GaP (wurtzite): reaching a set in-plane stress by adjusting biaxial strain in the (10-10) plane

The question for GaP (wurtzite) is at which biaxial strain in the (10-10) plane its in-plane stress reaches 2.0 GPa, within 0.4 GPa. I am answering it with LDA calculations in GPAW. I can only run calculations at the following settings: -2, -1, +1 and +2 %.

I started at -2 %, which gives -4.1 GPa. The value so far was too low. Since more stretching needs more tensile stress, I moved to -1 %, on the side this points to, and obtained -2.0 GPa. Drawing a straight line through the last two results, I estimate the target at roughly +0.9 %. I ran the closest available setting, +1 %, and got 1.9 GPa. This meets the target within the tolerance, so I concluded the search after three runs.

Below is the full list of my runs up to this point, given in the order I ran them.

| strain (%) | in-plane stress (GPa) |
|---|---|
| -2 | -4.1 |
| -1 | -2.0 |
| 1 | 1.9 |